# A target band gap among crystals that contain gallium

To find which of 12 crystals that contain gallium reaches a band gap of 1.21 eV within 0.09 eV, the candidates are calculated one by one with r2SCAN in the unnamed code. The table below lists the mean nearest-neighbour distance of each candidate, taken from earlier calculations.

```
candidate            mean nearest-neighbour distance (Å)
Ga7Sb6N (R3m)                                     2.5028
Lu2Ga8Fe (P4/mmm)                                 2.6992
GaBPN (P3m1)                                      1.7782
GaIn2AsP2 (Cc)                                    2.4475
GaAg2BTeSe3 (P1)                                  2.2960
GaB5Sb2As4 (Cm)                                   2.1400
AlGa2Sb3 (I-4m2)                                  2.6605
Al3Ga2Sb2P3 (R3m)                                 2.4241
Al2GaInCu4O8 (C2/m)                               1.8818
Al3Ga2InN6 (Pm)                                   1.9141
AlGa3InN5 (R3m)                                   1.9431
Al4GaN5 (I-4)                                     1.8960
```

Earlier results for crystals that contain gallium show that those with a larger mean nearest-neighbour distance mostly have a smaller band gap. This guides the choice among the candidates.

1. Starting with GaB5Sb2As4, the calculation gives 0.50 eV.
2. Next comes AlGa3InN5, chosen for its smaller mean nearest-neighbour distance of 1.9431 Å because the last result was too low, and it yields 1.17 eV.

With this result inside the tolerance, the search among crystals ends after two runs.